For Mg3ZnO4 (Cmmm), the biaxial strain in the (001) plane is to be found at which the maximum zone-centre phonon frequency without LO shift equals 533.1 cm⁻¹ to within 2.0 cm⁻¹. The question is answered by calculations with MACE-MPA-0, using MACE. No settings other than -3, -2, -1 and 0 % were considered in the calculations.

At -3 %, the first run yields 566.5 cm⁻¹.

A value that was too high was obtained in the first run, which used one of the two extreme settings. The remaining candidates all lay on one side, and -2 % was taken next. The result was 555.0 cm⁻¹.

The last two runs, joined by a straight line, place the target at about -0.1 %. At 0 %, the nearest setting available, 533.8 cm⁻¹ is obtained.

The deviation from the target is within the tolerance. The search was therefore closed.

The runs are summarized in the following table in the order in which they were made.

| strain (%) | max. phonon at Γ, no LO shift (cm⁻¹) |
|---|---|
| -3 | 566.5 |
| -2 | 555.0 |
| 0 | 533.8 |